We want to find the share of In replaced by Ga at which InSb (zinc blende) has a volume per atom of 28.8 Å³, to within 0.3 Å³, using PBEsol calculations in VASP. Calculations are available only at the following settings: 0, 25, 50, 75 and 100 %.

We begin at 75 % and obtain 30.1 Å³. Since the result is too high and one point says nothing about the trend, we add a run at 100 %. It gives 28.6 Å³. This is within the tolerance, so the search ends here after two runs.